Finding a wanted electron affinity among films with (100) faces

I have 13 films with (100) faces to choose from and want one with an electron affinity of 3.4 eV, within 0.1 eV. The electron affinity is calculated with PBEsol in GPAW 26.7.0, candidate by candidate.

From earlier calculations I already know the band gap of each candidate:

| candidate | crystal structure | film | band gap (eV) |
|---|---|---|---|
| KLaTiO4(100) | P4/nmm | 7.6 Å | 2.94 |
| Sc3InN4(100) | I4/mmm | 4.5 Å | 1.38 |
| LiSbTe2(100) | P-42_1m | 14.6 Å | 0.50 |
| MgHfTiO5(100) | C2/m | 10.0 Å | 2.64 |
| AlGaS3(100) | C2/m | 22.7 Å | 0.78 |
| SrAlGaSe4(100) | P4/nbm | 11.5 Å | 2.00 |
| Mg3H2Cl4(100) | I4/mmm | 14.6 Å | 3.95 |
| BaClF(100) | P4/nmm | 4.4 Å | 5.63 |
| Si3Sn(100) | Pmn2_1 | 10.1 Å, H-capped | 0.91 |
| HfSnO4(100) | Cmmm | 10.2 Å | 1.17 |
| MgSiO3(100) | Pnma | 7.4 Å | 3.39 |
| YScO3(100) | C2/m | 11.6 Å | 3.70 |
| Al2AsP(100) | Pmn2_1 | 3.9 Å | 2.02 |

Among films with (100) faces, a larger band gap mostly goes with a smaller electron affinity, as earlier results show. This tells me which candidate to try.

First I calculate HfSnO4(100), which gives 6.2 eV. The result lies above the target. Next I take Mg3H2Cl4(100), with a larger band gap of 3.95 eV, and obtain 3.4 eV. That matches the target of 3.4 eV, and I stop after two runs.